Our goal is a crystal with a maximum zone-centre phonon frequency without LO shift of 367.07 cm⁻¹, within 2.00 cm⁻¹, among 8 crystals that contain hafnium. With r2SCAN+rVV10 in VASP 6.6.1, we calculate one candidate at a time until we find one. For every candidate the bulk modulus is known from earlier calculations, and the table below summarises these values.

| candidate | bulk modulus (GPa) |
|---|---|
| HfSnSe2S2 (P2/m) | 34 |
| ZrHfSeS3 (P3m1) | 38 |
| HfSiC2 (P-4m2) | 181 |
| HfSeS (P3m1) | 37 |
| Hf3Se5S (P3m1) | 36 |
| HfTiS4 (P-3m1) | 40 |
| Hf2Se3S (P3m1) | 36 |
| HfSnS4 (P-3m1) | 38 |

For crystals that contain hafnium, earlier results suggest that a higher bulk modulus mostly goes with a higher maximum zone-centre phonon frequency without LO shift. This trend helps us decide which candidate to try next.

1. Our first choice is HfSiC2. Its maximum zone-centre phonon frequency without LO shift is 775.17 cm⁻¹.
2. Too high. A crystal with a lower bulk modulus should bring us closer, so we try HfTiS4 with 40 GPa, which gives 366.27 cm⁻¹.

This crystal is therefore the one we were looking for, and the search ends here.